The question is which of 13 crystals of four elements reaches a minimum direct gap of 1.3 eV, within 0.2 eV. Candidates are calculated one after another using HSEsol in the unnamed code. These calculations use structures previously relaxed with PBEsol.

Known mean atomic mass of each candidate:

```
candidate             mean atomic mass (u)
InAgPBr (I2_12_12_1)                  83.4
Ga2InBN4 (P3m1)                       40.1
ZrTiGe2O6 (Pmm2)                      38.0
Ba2SrTi3O9 (Pm)                       43.3
La2HfFeS6 (Fm-3m)                     70.5
YScSi2O7 (C2)                         27.5
Ge4Te2SeS (P2/m)                      82.1
LaLu2YO6 (P4/mmm)                     67.4
GaInSbAs (P3m1)                       95.3
Ba2ZrHfO6 (Fm-3m)                     64.0
KScZr2O6 (Amm2)                       36.2
Mg3Zn2CdO6 (P31m)                     34.3
K2ZnCdAs2 (P-6m2)                     67.6
```

In crystals of four elements, mean atomic mass is a useful guide, since earlier results mostly pair a higher mean atomic mass with a smaller minimum direct gap.

A first calculation for Ba2ZrHfO6 gives 4.9 eV. The value lies above the target. A higher mean atomic mass is called for, and GaInSbAs, at 95.3 u, gives 0.4 eV. Linear estimate from the last two results: a mean atomic mass of about 89.0 u. Next is InAgPBr (83.4 u), the closest left, with 1.3 eV. This is the crystal sought, and the search ends.